At which biaxial strain in the (001) plane does the volume per atom of LiAg3O2 (Ibam) come to 14.70 Å³, within 0.03 Å³? We answer this with PBE runs in VASP. The only settings we can calculate are -1, 0, +1 and +2 %.

The run at 0 % gives 14.50 Å³.

We know that stretching a crystal usually gives it more volume. With the value too low, the next setting is +1 %, and it returns 14.69 Å³.

The result falls within the tolerance, and the search ends.